To find the biaxial strain in the (0001) plane that brings the volume per atom of Cd2TeSe (P3m1) to 32.56 Å³ (tolerance 0.08 Å³), we ran a series of r2SCAN calculations in VASP 6.6.1. Within this study, runs can be made at -1.5, 0, +1.5 and +3 % and at no other setting.

Our initial setting of 0 % gives 32.03 Å³. At this stage the result was too low. It is known that stretching a crystal usually gives it more volume, so +3 % was chosen next, giving 33.15 Å³. Linear estimation from the last two results places the target near +1.4 %, so we ran +1.5 %, which yields 32.59 Å³. This lies within the tolerance, and the search for 32.56 Å³ ended after three runs.

The runs described above are listed below in the order in which they were performed.

| strain (%) | volume per atom (Å³) |
|---|---|
| 0 | 32.03 |
| 3 | 33.15 |
| 1.5 | 32.59 |